For Mn2CoNi (Pmmm), the biaxial strain in the (100) plane giving a density of 8.20 g/cm³ within 0.02 g/cm³ is located with PBE calculations in Quantum ESPRESSO 7.5. Runs are restricted to 0, +0.75, +1.5 and +2.25 %, and no other settings can be used.

Starting at 0 %, the result is 8.43 g/cm³. It is known that stretching a crystal usually lowers its density. With the current value too high, +1.5 % was therefore chosen next, and 8.21 g/cm³ was obtained. The target of 8.20 g/cm³ is thus met within the tolerance, and the search is concluded after two runs.